The task is to find, among 11 crystals that contain zinc, one with a density of 6.585 g/cm³ within 0.070 g/cm³. Candidates are calculated one after another using PET-MAD-S 1.6 in UPET.

The table below lists the mean atomic mass of each candidate, which is already known.

```
candidate    structure  mean atomic mass (u)
ZnGeN2            Ima2                    42
ZnPbS2            Pmmn                    84
La2MgZn         P4/mmm                    92
ZnGeTe2           R-3m                    98
Zn3Hg2SeS4        Imm2                    80
V2Zn2O7           C2/m                    31
Mg2Zn3Te4Se       Imm2                    83
LiZnN         P4_2/mmc                    29
MgZn3O4             Cm                    36
ZnPd3         P6_3/mmc                    96
MgZn4O5          I-4m2                    37
```

To guide the choice, we rely on earlier results for crystals that contain zinc: where the mean atomic mass is higher, the density is mostly higher as well. First, LiZnN is calculated, giving a density of 4.918 g/cm³. Too low. A higher mean atomic mass should help, so ZnGeN2 is next, with a mean atomic mass of 42 u. It gives 5.150 g/cm³. The result is below the target, so we move to a crystal with a higher mean atomic mass. We choose Zn3Hg2SeS4 (80 u), which gives 5.902 g/cm³. The value lies below the target, and the next choice is therefore La2MgZn, with a higher mean atomic mass of 92 u. Its result is 5.282 g/cm³. This result for La2MgZn goes against the rule of thumb, moving away from the target. The mean atomic mass is evidently not the only factor, so the search goes on. Since the value is too low, we try ZnGeTe2, whose mean atomic mass is higher at 98 u. The result is 6.537 g/cm³. This is the crystal we were looking for, so the search stops here.